**Searching crystals that contain silicon for a crystal with the density I need**

Among 11 crystals that contain silicon, I looked for one with a density of 11.2 g/cm³ (within 0.2 g/cm³), calculating the candidates one after another with r2SCAN in GPAW.

Each candidate comes with a known mean atomic mass, listed here.

| candidate | mean atomic mass (u) |
|---|---|
| BaSi2 (CdI2 type) | 64.5 |
| NiIr2Si6 (I4/mmm) | 68.0 |
| Mg2SiSnO6 (Cm) | 29.1 |
| CeCu2Si2 (I4/mmm) | 64.7 |
| SiSe2 (Fd-3m) | 62.0 |
| TiMoSi (half-Heusler) | 57.3 |
| HfTaSiC (R3m) | 99.9 |
| Pd4SiGe3 (P2_1/m) | 84.0 |
| Si3Ge4Sn (Cc) | 61.7 |
| V10Si3Sn3 (P-62m) | 59.4 |
| Li2CdSi (P-6m2) | 38.6 |

In earlier results for crystals that contain silicon, those with a higher mean atomic mass have mostly had a higher density as well, and this guides the choice here.

For the first candidate, BaSi2, the calculated density is 4.2 g/cm³. As the result lies below the target, the search continues with HfTaSiC, where the mean atomic mass is higher at 99.9 u, and obtains 11.2 g/cm³. This crystal fits the requirement, so no further candidates need to be checked.